**Selecting from films that contain iron by surface energy**

Among 11 films that contain iron, a crystal with a surface energy of 1.3 J/m², within 0.1 J/m², is sought. The candidates are calculated individually with PBEsol in VASP 6.6.1. The table below lists the mean nearest-neighbour distance of each candidate, taken from previous calculations.

\begin{tabular}{lrrr}
\hline
candidate & crystal structure & film & mean nearest-neighbour distance (Å) \\
\hline
Fe2PdRu(110) & P4/mmm & 6.3 Å & 2.508 \\
Fe2Si(001) & I4/mmm & 17.6 Å & 2.363 \\
Al2FeIr(110) & Heusler & 8.3 Å & 2.511 \\
Fe3Ni(111) & Cu3Au type & 8.0 Å & 2.452 \\
FePt(101) & P4/mmm & 13.1 Å & 2.622 \\
CrFe4(100) & C2/m & 11.4 Å & 2.360 \\
FeCoNi(010) & Imm2 & 7.0 Å & 2.427 \\
CrFeSb2(10-10) & P-3m1 & 3.4 Å & 2.572 \\
SrFe2As2(101) & I4/mmm & 11.1 Å & 2.443 \\
GaFe3(0001) & P6\_3/mmc & 8.2 Å & 2.469 \\
NbFeSb(110) & half-Heusler & 10.4 Å & 2.463 \\
\hline
\end{tabular}

Previous calculations on films that contain iron show that a lower surface energy is mostly found together with a larger mean nearest-neighbour distance. The next candidate is chosen with this in mind.

The search starts with NbFeSb(110), and the result is 2.2 J/m². Being too high, the last result points to a larger mean nearest-neighbour distance. CrFeSb2(10-10), with 2.572 Å, is calculated next and gives 1.3 J/m². With this result inside the tolerance, the crystal is identified and the search stops.